## Screening of crystals that contain oxygen for a target effective hole mass

Among 14 crystals that contain oxygen, a crystal with an effective hole mass of 2.061 mₑ within 0.090 mₑ is sought. The effective hole mass is calculated for one candidate at a time, with mBJ in VASP 6.6.1. Before these calculations, the structures were relaxed with r2SCAN.

Values of band gap from earlier calculations are available for all candidates. They are given below.

```
candidate   structure  band gap (eV)
Zn3CdO4            Pm           2.08
LaTiNO2          Pmma           1.55
SiPb2O4        I4/mmm           2.43
ZrSnO3           P4mm           2.11
MgZn3Cd4O8         P1           1.92
Si2CO6             C2           8.76
MgZn5Cd2O8         Pm           2.16
Ba3TiSn2O9     P4/mmm           2.53
Si3SnO8          Pmmm           4.74
Al2SiO5           P-1           7.65
BaMgZrHfO6        I-4           5.02
ZrHf2SiO8        Cmm2           4.15
ZrSnPb2O6        P4mm           3.35
KScHf2O6         Amm2           4.68
```

Among crystals that contain oxygen, a larger band gap has mostly gone with a larger effective hole mass in earlier results. The choice of candidate is guided by this. Calculation of the first candidate, ZrHf2SiO8, yields 2.634 mₑ. As the last value lies above the target, Ba3TiSn2O9, with a smaller band gap of 2.53 eV, follows. It yields 2.071 mₑ. The target of 2.061 mₑ is met, so this is the crystal that was looked for.